Strain along [100] under uniaxial stress and the Fermi velocity of WMoN2 (Pmm2)

This section asks one question. What strain along [100] under uniaxial stress gives WMoN2 (Pmm2) a Fermi velocity of 5.31 ×10⁵ m/s, within 0.01 ×10⁵ m/s? Runs with PBE in VASP settle it. Only the settings -1.5, -0.75, 0, +0.75 and +1.5 % are available for runs.

The search begins at 0 %, with a result of 5.34 ×10⁵ m/s. The value is too high. A single run gives no direction, so we try -0.75 %. The result is 5.37 ×10⁵ m/s. By a linear estimate from the last two runs, the target lies near +0.75 %. The closest setting is +0.75 %. Its result is 5.31 ×10⁵ m/s. The value falls within the tolerance. The search took three runs in all.